The task is to find the thickness of a film with (001) faces at which NaBr (rock salt) has a mean nearest-neighbour distance of 2.9372 Å. A deviation of 0.0010 Å is allowed. Each run uses PBEsol in Quantum ESPRESSO. Only a fixed set of settings is available. These are 5.9, 8.9, 11.8 and 14.8 Å.

The first run is at 5.9 Å. It gives 2.9148 Å. The first run sits at one end of the available settings. Its value is too low. Settings on one side remain to be tried. Next comes 8.9 Å, with a result of 2.9340 Å. The last change helped, but not enough. We go on to 14.8 Å, which gives 2.9403 Å. The results at 8.9 Å and 14.8 Å lie on either side of the target. A run at 11.8 Å, between them, gives 2.9370 Å. The tolerance is met. The search took four runs in total.